The question addressed here is which biaxial strain in the (0001) plane yields a mean nearest-neighbour distance of 1.984 Å for ScGaIn2O6 (R3), within 0.002 Å. It is answered by LDA calculations in CP2K 2026.2. The set of settings for which runs are possible is limited to -3.6, -2.4, -1.2 and 0 %.

A first run at 0 % gives 2.017 Å. The last value was found to be too high. This points to the side of -1.2 %, because stretching a crystal usually moves its atoms apart, and a value of 2.006 Å was obtained with that setting. A linear estimate from the last two runs places the target at about -3.6 %. The calculation is therefore performed at -3.6 %, the closest available setting, and yields 1.984 Å. The result therefore agrees with the target of 1.984 Å within the tolerance, so no further runs were made. In total, three runs were required.